Target volume per atom for TaMo3Se8 (P-6m2): search over biaxial strain in the (0001) plane

Calculations with r2SCAN+D3(BJ) in VASP are used to determine the biaxial strain in the (0001) plane at which the volume per atom of TaMo3Se8 (P-6m2) equals 21.246 Å³, within 0.050 Å³. Calculations are available only at the following settings: -1.6, -0.8, 0, +0.8 and +1.6 %.

Run 1 is made at 0 % and gives 20.877 Å³. It is known that stretching a crystal usually gives it more volume. As the value was too low, the search moved to +1.6 %, and the result was 21.414 Å³.

Linear estimation from the last two runs places the target near +1.10 %. The closest available setting, +0.8 %, gives 21.146 Å³. The target of 21.246 Å³ falls between the results for +0.8 % and +1.6 %, which are neighbouring settings. Both results miss it by more than the tolerance. The nearest is +0.8 %, which gives 21.146 Å³. On a straight line between the two, the target corresponds to roughly +1.10 %.

For reference, the runs are tabulated below in the order in which they were made.

| strain (%) | volume per atom (Å³) |
|---|---|
| 0 | 20.877 |
| 1.6 | 21.414 |
| 0.8 | 21.146 |